**Picking a crystal by its effective electron mass among crystals that contain selenium**

So we have 13 crystals that contain selenium to pick from. Target effective electron mass: 0.45 mₑ, tolerance 0.02 mₑ. Calculations are r2SCAN+rVV10 in VASP 6.6.1, one crystal at a time. The geometries here were relaxed with PBE+D3(BJ) first. These calculations used them as they were. Earlier calculations gave the minimum direct gap for every candidate. The table lists them.

```json
[
  {"candidate": "MoSeS", "structure": "P6_3mc", "minimum direct gap (eV)": 1.7},
  {"candidate": "Sn3Se5S", "structure": "P3m1", "minimum direct gap (eV)": 1.1},
  {"candidate": "Mo2Se3S", "structure": "P3m1", "minimum direct gap (eV)": 1.3},
  {"candidate": "Hf2Se3S", "structure": "P3m1", "minimum direct gap (eV)": 1.6},
  {"candidate": "In4TeSeS2", "structure": "P3m1", "minimum direct gap (eV)": 0.5},
  {"candidate": "WSeS", "structure": "P6_3mc", "minimum direct gap (eV)": 1.8},
  {"candidate": "Ga3InTe2Se2", "structure": "P3m1", "minimum direct gap (eV)": 0.6},
  {"candidate": "ScAsTeSe2", "structure": "R3m", "minimum direct gap (eV)": 0.9},
  {"candidate": "Al2SeS", "structure": "P-6m2", "minimum direct gap (eV)": 2.7},
  {"candidate": "ZrHf3Se8", "structure": "P-3m1", "minimum direct gap (eV)": 0.7},
  {"candidate": "Sb2SeSI2", "structure": "Pmn2_1", "minimum direct gap (eV)": 1.8},
  {"candidate": "GaInSeS", "structure": "P-3m1", "minimum direct gap (eV)": 1.0},
  {"candidate": "Ga2TeSe", "structure": "P-6m2", "minimum direct gap (eV)": 0.5}
]
```

Earlier results on crystals that contain selenium tell us something. Minimum direct gaps and effective electron masses mostly rise together there. A larger minimum direct gap points to a larger effective electron mass. That guides the search. We start with GaInSeS. Its effective electron mass comes out at 0.15 mₑ. The value is too low, so we move to a larger minimum direct gap. We take WSeS (1.8 eV) and get 0.46 mₑ. That matches 0.45 mₑ. This is the one. It took two runs.